The task is set for Cu (fcc). At which pressure does its density come to 9.051 g/cm³, within 0.020 g/cm³? Calculations with MEAM in LAMMPS 22 Jul 2025 are used to answer this. Only the settings 0, 1.5, 3 and 6 GPa are available for runs.

The search is started at 0 GPa. The result is 8.947 g/cm³. The present value is too low. The side to search is set by a known relation: pressure raises the density. Accordingly 3 GPa is used. It yields 9.129 g/cm³. A straight line through the last two results points to about 1.7 GPa. The closest available setting, 1.5 GPa, gives 9.040 g/cm³. With this, the tolerance is met after three runs. No further runs are made.